**Determination of the pressure at which AlBP2 (P-4m2) attains a specified change in volume per atom**

At which pressure does the change in volume per atom of AlBP2 (P-4m2) come to -3.633 %, to within 0.400 %? This is answered here by r2SCAN calculations using GPAW 26.7.0. No settings other than 5, 10, 15 and 20 GPa are available for runs.

A first calculation is made at 20 GPa, with the result -12.462 %. At the outermost setting used in the first run, the value came out too low, which leaves only the settings on one side. Of these, 10 GPa is taken next and gives -7.170 %. On a straight line through the last two results the target lies near 3.3 GPa. This is approximated by 5 GPa, which gives -3.898 %. With this result inside the tolerance, the search is complete after three runs.